The question is what biaxial strain in the (100) plane brings the density of KAs2HO6 (P2_1/c) to 3.282 g/cm³, give or take 0.006 g/cm³. It is settled by PET-OMat-S calculations in UPET. The available settings are 0, +1.2, +2.4 and +3.6 %, and no others.

A first run is made at 0 %. It gives 3.340 g/cm³. The value so far is too high. Since stretching a crystal usually lowers its density, the next setting is +1.2 %, on the side this points to. It gives 3.310 g/cm³. A straight line through the two latest points meets the target at roughly +2.3 %. Next is +2.4 %, the nearest available, giving 3.278 g/cm³. That meets the target of 3.282 g/cm³ within the tolerance, so no further runs are needed.

The runs so far, listed in the order in which they were carried out.

| strain (%) | density (g/cm³) |
|---|---|
| 0 | 3.340 |
| 1.2 | 3.310 |
| 2.4 | 3.278 |